Target: a density of 15.3 g/cm³ for WMo (Cmme), to within 0.1 g/cm³. Variable: pressure. Calculations: EAM, LAMMPS. Calculations are available only at 0, 3, 6 and 12 GPa.

An initial calculation at 0 GPa gives 14.7 g/cm³. It is known that pressure raises the density. As the value so far is too low, the search continued with 3 GPa. The result was 14.9 g/cm³.

A further step in the same direction, to 6 GPa, gives 15.0 g/cm³. The straight line through the previous two results meets the target at roughly 15.0 GPa, so the next run is at 12 GPa, the closest setting available. It gives 15.3 g/cm³. This is within the tolerance of the target, and the search ends.